A formation energy of −0.4818 eV/atom, to within 0.0400 eV/atom, is the aim of a search among 11 crystals of space group P4/mmm that contain gold. Candidates are calculated one at a time with PBE in GPAW. The volume per atom of each candidate is known from earlier calculations and is listed below.

| candidate | volume per atom (Å³) |
|---|---|
| GaAuBi2 | 25.04 |
| Cs2AlAuI6 | 41.03 |
| CsRbAu2 | 39.42 |
| K2InAuI6 | 42.22 |
| Rb2InAuI6 | 42.64 |
| NaAuCl2 | 22.37 |
| Al5AuW2 | 15.72 |
| AuPt | 16.85 |
| AgAu | 17.95 |
| Fe2CoAu | 13.48 |
| BaGa4Au3 | 22.45 |

For crystals of space group P4/mmm that contain gold, a larger volume per atom has mostly been found together with a lower formation energy. The next candidate is chosen on this basis.

1. A formation energy of 0.1130 eV/atom is obtained for the first candidate, Fe2CoAu.
2. Too high a value is obtained, so the search moves to a larger volume per atom. For BaGa4Au3, with 22.45 Å³, the result is −0.4829 eV/atom.

The target is met by this crystal, so no further candidates are examined.